Searching among crystals that contain carbon for a chosen density

This study searches among 11 crystals that contain carbon for one with a density of 7.27 g/cm³, to within 0.30 g/cm³, calculating candidates one by one with r2SCAN in VASP.

For all candidates, the mean atomic mass is known in advance, as shown below.

```
candidate,structure,mean atomic mass (u)
Si3Ge2Sn3PbC3,Cm,69.07
Ta2NbC3,P-62m,81.81
Si7SnC8,Cm,25.71
Sc2MnAlC,P4/mmm,36.77
HfSiC2,P3m1,57.65
ZrHfCN,P4/mmm,73.93
Pb9C,I-4,187.68
Si11C,P3m1,26.75
Na2CO3,P6_3/mcm,17.66
SnGeSiC,P3m1,57.86
Si3GeC2,Cmc2_1,30.15
```

Earlier results for crystals that contain carbon show that those with a higher mean atomic mass mostly have a higher density. This trend guides the choice of the next candidate.

For Ta2NbC3, the first candidate, the result is 11.17 g/cm³. To bring the value down toward the target, we move to a lower mean atomic mass with Si7SnC8, whose mean atomic mass is 25.71 u. Its result is 3.89 g/cm³. A straight line through the last two results puts the target at a mean atomic mass of about 51.76 u. Of the crystals left, HfSiC2 comes nearest (57.65 u), and it gives 7.32 g/cm³. The result falls within the tolerance, so this crystal is the one sought, found after three runs.